Using LDA in VASP 6.6.1, we search for the biaxial strain in the (0001) plane at which the density of ZrTiS4 (P-3m1) comes to 3.725 g/cm³, allowing a deviation of 0.009 g/cm³. Our calculations admit no settings other than 0, +1, +2 and +3 %.

At +3 %, the starting point, the calculation yields 3.664 g/cm³.

So far the value is too low. Given that stretching a crystal usually lowers its density, the search turns to +1 %, where the calculation yields 3.781 g/cm³.

The last two runs, joined by a straight line, point to roughly +2.0 %. We choose +2 %, the nearest available setting, and find 3.721 g/cm³.

With this value inside the tolerance, the search stops. It takes three runs in all.